Which pressure yields a lattice parameter a of 2.6907 Å (within 0.0007 Å) for Ru (hcp)? We answer with EAM calculations in LAMMPS. Only 0, 2.5, 5 and 10 GPa are available as settings for the runs.

A first run at 0 GPa returns 2.7046 Å.
We know that pressure usually shortens the lattice parameters. With the current value too high, this points to 5 GPa, which yields 2.6955 Å.
Through the last two results, a straight line hits the target near 7.6 GPa. At 10 GPa, the nearest setting we can use, we get 2.6904 Å.
The result meets the target 2.6907 Å within the tolerance, and we stop here after three runs.